# In3Ag3Bi2 (Pm): finding the pressure that gives a wanted lattice parameter c

The question is which pressure gives In3Ag3Bi2 (Pm) a lattice parameter c of 7.3787 Å, within 0.0400 Å. It was answered by calculations with r2SCAN in VASP 6.6.1. Calculations are available only at the following settings: 0, 1.5, 3, 4.5 and 6 GPa.

The first run, at 0 GPa, gives 7.9076 Å. The value so far is too high. Since pressure usually shortens the lattice parameters, the next setting to try is 1.5 GPa, which gives 7.3804 Å. That meets the target within the tolerance, which ends the search after two runs.